Band gap of ScGa2InO6 (R3) as a function of biaxial strain in the (0001) plane

The question considered here is at which biaxial strain in the (0001) plane the band gap of ScGa2InO6 (R3) reaches 2.370 eV, to within 0.030 eV. It is answered by calculations with PBE in VASP 6.6.1. It should be understood that results can be obtained solely at 0, +1, +2 and +3 %.

The initial run is made at 0 %. It gives 2.551 eV. The first run used a setting at one end of the available range, and its result was too high. Only settings on one side therefore remain, and the next run uses +1 %, which gives 2.431 eV. Since the last result approached the target without reaching it, the setting is moved further on, to +2 %, yielding 2.284 eV. Between the adjacent settings +1 % and +2 % the result passes the target of 2.370 eV, yet neither falls within the tolerance. Interpolating linearly gives about +1.4 % as the point where the target would be reached. Of the two, +1 % comes closest, at 2.431 eV.

The following table gives all runs in the order in which they were made.

| strain (%) | band gap (eV) |
|---|---|
| 0 | 2.551 |
| 1 | 2.431 |
| 2 | 2.284 |